**Finding a chosen work function in one of the films that contain oxygen**

Candidates: 8 films that contain oxygen. Wanted: a work function of 6.8 eV, tolerance 0.1 eV. The work function is computed candidate by candidate with PW91 in SIESTA.

Table of mean nearest-neighbour distances, one per candidate, from earlier calculations:

| candidate | crystal structure | film | mean nearest-neighbour distance (Å) |
|---|---|---|---|
| CuO(101) | P4_2/mmc | 5.1 Å | 1.8699 |
| CuRhO2(10-10) | R-3m | 4.5 Å | 1.8707 |
| ZnCdO2(110) | P4/mmm | 6.8 Å | 2.1910 |
| OsO2(001) | rutile | 11.2 Å | 1.9312 |
| RuWO4(010) | Cmmm | 3.4 Å | 1.9538 |
| MnO2(100) | rutile | 11.1 Å | 1.8673 |
| Li2NiAuO4(100) | I-4m2 | 4.3 Å | 1.9482 |
| LaCuSbO(100) | P4/nmm | 8.2 Å | 2.4308 |

The search relies on earlier results for films that contain oxygen. In these, the work function is mostly smaller where the mean nearest-neighbour distance is larger. The first candidate is ZnCdO2(110). Its work function comes out as 4.6 eV. Too low. So the next pick has a smaller mean nearest-neighbour distance. MnO2(100), with 1.8673 Å, gives 6.8 eV. This is the crystal the search was for. The search ends.